### The refractive index of crystals of two elements and the search for a target value

The question is which of 9 crystals of two elements reaches a refractive index of 1.512, to within 0.030. Each candidate is calculated in turn using PBE in the unnamed code. The minimum direct gap of each candidate is known from earlier calculations and is listed in the table below.

```
candidate    structure  minimum direct gap (eV)
GeO2            C222_1                      3.3
ZnF2          fluorite                      4.1
ZnS        zinc blende                      2.0
PbBr2           rutile                      2.8
B6As              R-3m                      2.6
HfO2          P4_2/nmc                      4.7
RbI          rock salt                      3.8
ZnS               P3m1                      2.0
RbCl         rock salt                      4.8
```

Earlier results for crystals of two elements show that those with a larger minimum direct gap mostly have a lower refractive index. This was used to guide the choice of the next candidate. Starting with ZnS (P3m1), the calculated refractive index is 2.436. Because this is too high, we move to a larger minimum direct gap and calculate ZnF2, whose minimum direct gap is 4.1 eV. This gives 1.687. A linear estimate from the last two results points to a minimum direct gap of about 4.6 eV. The closest remaining candidate is HfO2, with 4.7 eV, which gives 2.251. The result of HfO2 goes against the rule of thumb and lies further from the target, so the minimum direct gap does not explain everything. The search continues. Since the value is too high, the next candidate is RbCl, with a larger minimum direct gap of 4.8 eV. Its result is 1.510. This is within the tolerance, and the search ended after four runs with this crystal.